Search over share of S replaced by Cl for a given distance to the site's neighbours of W3Se2S4 (Cm)

This section determines, by PBE+D3(BJ) calculations in the unnamed code, the share of S replaced by Cl that brings the distance to the site's neighbours of W3Se2S4 (Cm) to 2.4797 Å with a tolerance of 0.0030 Å. The set of permitted settings is limited to 0, 5, 8.33 and 12.5 %, and any run must use one of these.

At 8.33 %, the starting point, the result is 2.4868 Å. This is above the target, and a single run does not show which way to move, so a second run is made at 0 %. It gives 2.4078 Å. The runs at 0 % and 8.33 % now bracket the target. A run at the intermediate setting 5 % gives 2.4797 Å. The target is reached to within tolerance, and the search ends.